# Determination of the biaxial strain in the (0001) plane required for a target volume per atom in ReWMo2S8 (P3m1)

For ReWMo2S8 (P3m1), the biaxial strain in the (0001) plane required to bring the volume per atom to 17.696 Å³, within 0.070 Å³, was established by a series of PBE+D3(BJ) calculations with GPAW 26.7.0. Runs can be performed only at the settings 0, +1.2, +2.4 and +3.6 %, and no intermediate values are accessible.

A value of 17.181 Å³ resulted from the initial run at 0 %. The value obtained so far was too low. Since stretching a crystal usually gives it more volume, the search moved to +2.4 %, which gave 17.838 Å³. As the results at 0 % and +2.4 % enclose the target, the next calculation was carried out at +1.2 %, which gave 17.503 Å³. No setting was found that meets the tolerance. The results for +1.2 % and +2.4 %, two neighbouring settings, lie on either side of 17.696 Å³. With 17.838 Å³, +2.4 % comes closest. Interpolating linearly between the two results gives an estimate of about +1.9 %.